Out of 15 crystals with the cubic perovskite structure, I wanted one whose minimum direct gap came to 2.78 eV within 0.10 eV. I ran G0W0@PBE calculations in ABINIT 10.8.3, one candidate after another. The geometries came from an earlier relaxation with r2SCAN. Here is the mean atomic mass for each candidate, which was known beforehand.

```
candidate  mean atomic mass (u)
KTaO3                        54
KSnI3                       108
SrTiO3                       37
RbPbCl3                      80
RbPbBr3                     106
SnPbO3                       75
CsSnBr3                      98
CaZrO3                       36
CsPbI3                      144
PbTiO3                       61
RbSnI3                      117
CsPbCl3                      89
CsGeBr3                      89
TlPbI3                      158
SrSnO3                       51
```

For crystals with the cubic perovskite structure, a higher mean atomic mass had mostly gone with a smaller minimum direct gap in earlier results. I chose candidates with that in mind.

1. The search began with RbSnI3, for which I got 0.84 eV.
2. Too low, so I moved to a lower mean atomic mass and tried PbTiO3, whose mean atomic mass is 61 u. The result was 2.85 eV.

That was within the tolerance of the target, so this crystal was the one I was looking for.